## Finding the strain along [010] under uniaxial stress that gives Si7Ge3 (Cm) a chosen mean nearest-neighbour distance

The strain along [010] under uniaxial stress is varied until the mean nearest-neighbour distance of Si7Ge3 (Cm) comes to 2.4306 Å, within 0.0005 Å. The runs use GFN1-xTB in tblite 0.8.0. The search is limited to the settings -2.4, -1.6, -0.8 and 0 %, since runs are possible there and nowhere else.

Starting at 0 %, the calculation gives 2.4334 Å. The current result is too high, and stretching a crystal usually moves its atoms apart. The search therefore continues with -0.8 %, which gives 2.4309 Å. This result is close enough to the target, so no further run is needed.